Calculations with r2SCAN in VASP 6.6.1 are run on one candidate at a time to find which of 9 crystals of space group R3m that contain bromine has a band gap of 1.057 eV, within 0.070 eV. Structural relaxation was done in a separate, earlier step with PBE+D3(BJ), and the values here were computed on the resulting structures.

The table below gives the mean atomic mass of each candidate, which was already known before the search began.

```
candidate  mean atomic mass (u)
NaBiAsBr                  96.70
Zn2PBr                    60.41
MgZnBrN                   45.90
NiBrCl                    58.02
LiInPBr                   58.16
Zr2BrN2Cl                 54.30
ZnNiBrN                   54.50
AlAuPBr                   83.71
ZnCdAsBr                  83.15
```

For crystals of space group R3m that contain bromine, earlier results show that the mean atomic mass and the band gap mostly move in opposite directions, with a higher mean atomic mass usually meaning a smaller band gap. This pattern guided which candidates were tried.

Calculating AlAuPBr first yields a band gap of 0.000 eV. The value falls short, so LiInPBr is calculated next, as its mean atomic mass of 58.16 u is lower. This gives 1.106 eV. This crystal is the one that was looked for, and the search stopped here.